# Finding the biaxial strain in the (11-20) plane that gives AlPO4 (P3_121) a chosen minimum direct gap

At what biaxial strain in the (11-20) plane does the minimum direct gap of AlPO4 (P3_121) come to 6.69 eV, within 0.01 eV? I answered this with r2SCAN calculations in GPAW. For this part of the report, the only settings that could be modelled were -2.4, -1.6, -0.8 and 0 %.

I started at 0 %, which gives 6.60 eV. The first run used the setting at one end of the available range, and the value it gave was too low. This meant that only the settings on one side of it were left to try, so the next run used −0.8 %, which gave 6.63 eV.

A linear estimate based on the last two runs gives about −2.40 %. The nearest available setting is −2.4 %, and there the result is 6.70 eV. This is within the tolerance, so the search ended here.